The task is to find the strain along [001] under uniaxial stress at which the volume per atom of ZrTiSi2 (Pmc2_1) reaches 16.52 Å³, within 0.01 Å³. PET-OMat-S calculations in UPET provide the answer. The available runs cover -1, 0, +1 and +2 % and no settings in between.

The search begins at 0 %, which gives 16.46 Å³. The current result is too low, and stretching a crystal usually gives it more volume. The search therefore tries +2 % next and obtains 16.60 Å³. A straight line through the last two runs reaches the target at about +0.9 %. The nearest available setting is +1 %, which gives 16.53 Å³. That meets the target of 16.52 Å³ within the tolerance, and the search stops.